# Search for the strain along [0001] under uniaxial stress at which LaCeBr6 (P-6) reaches a target mean nearest-neighbour distance

At which strain along [0001] under uniaxial stress does the mean nearest-neighbour distance of LaCeBr6 (P-6) reach 3.0571 Å, within 0.0030 Å? Calculations with PBE in VASP 6.6.1 answer this. The available settings are limited to -1.5, 0, +1.5 and +3 %.

The first run, at 0 %, gives 3.0724 Å. The current value is too high. It is known that stretching a crystal usually moves its atoms apart. The next setting is therefore -1.5 %, giving 3.0558 Å. This is within the tolerance. The search is complete after two runs. By interpolation, exactly 3.0571 Å corresponds to about -1.38 %.